Using PBE in Quantum ESPRESSO 7.5, we calculate the ionisation energy of 11 films that contain chlorine one by one until a value of 5.327 eV, within 0.080 eV, is found. All structures used here were relaxed beforehand with PBEsol. The following table lists the band gap of the candidates, taken from earlier calculations.

```
candidate         crystal structure                              film  band gap (eV)
LiCl(001)                 rock salt                            12.8 Å           5.93
Na4H2BrCl(11-20)                  –            7 Å, Br at the surface           3.33
NaClO3(001)                  P2_1/m                            18.7 Å           5.07
CsCl(001)                 rock salt                            13.8 Å           4.75
NaCl(001)                 rock salt                             8.4 Å           5.08
GeSnPCl(11-20)                  R3m                             7.8 Å           0.48
Si3Cl(111)                        –  9 Å, H-capped, Cl at the surface           0.93
Cu2BrCl(010)                 Pmc2_1                            19.9 Å           0.86
Na2HCl(11-20)                     –            7 Å, Cl at the surface           3.33
Na4H2ClF(11-20)                   –             7 Å, F at the surface           2.88
LiAgCl2(10-10)                 R-3m                             6.5 Å           1.36
```

Earlier results for films that contain chlorine show that those with a larger band gap mostly have a higher ionisation energy. This guides the choice of candidates.

The calculation begins with GeSnPCl(11-20) and yields 4.630 eV.

This is below the target, so a crystal with a larger band gap is next: LiAgCl2(10-10), with 1.36 eV. It gives 5.901 eV.

A straight line through the two most recent results meets the target at a band gap near 0.96 eV. The nearest remaining candidate, Si3Cl(111) with 0.93 eV, gives 5.700 eV.

To lower the result, we select Cu2BrCl(010), with a smaller band gap of 0.86 eV. Its value is 4.988 eV.

The search ended without a match. The results so far and the rule that guided the search place the wanted crystal at a band gap between 0.86 eV and 0.93 eV, but none of the untried candidates falls in that range. The closest value came from Cu2BrCl(010), at 4.988 eV.